# Finding the biaxial strain in the (0001) plane at which LiC6 (P6/mmm) reaches the wanted mean nearest-neighbour distance

The question is at which biaxial strain in the (0001) plane the mean nearest-neighbour distance of LiC6 (P6/mmm) reaches 1.5803 Å, within 0.0040 Å. I answer it with PBEsol calculations in VASP 6.6.1. The available runs cover -3, -1.5, 0, +1.5 and +3 %, with nothing in between.

Starting at 0 %, I get a value of 1.5624 Å. So far the value comes out too low. I choose +3 % next because stretching a crystal usually moves its atoms apart, and it gives 1.6027 Å. A straight line through the last two results points to about +1.3 %. I run +1.5 %, the closest setting available, and it gives 1.5825 Å. That result is close enough to 1.5803 Å, and the search ends after three runs.